### Search over strain along [001] under uniaxial stress for a prescribed isotopically pure lattice thermal conductivity at 300 K of C (diamond)

At which strain along [001] under uniaxial stress does C (diamond) attain an isotopically pure lattice thermal conductivity at 300 K of 3346.4 W/(m K), within a tolerance of 10.0 W/(m K)? Calculations with PBEsol in GPAW are used to answer this. The set of admissible settings is restricted to -0.8, 0, +0.8 and +1.6 %.

The first run, at 0 %, gives 3256.3 W/(m K). The result lies below the target. To establish which way the value moves, a further run is made at +1.6 %. It yields 3083.1 W/(m K).

A linear estimate based on the last two results places the target near −0.83 %. The run is made at the closest available setting, −0.8 %, and yields 3347.9 W/(m K). As this lies within the tolerance, the search terminates here.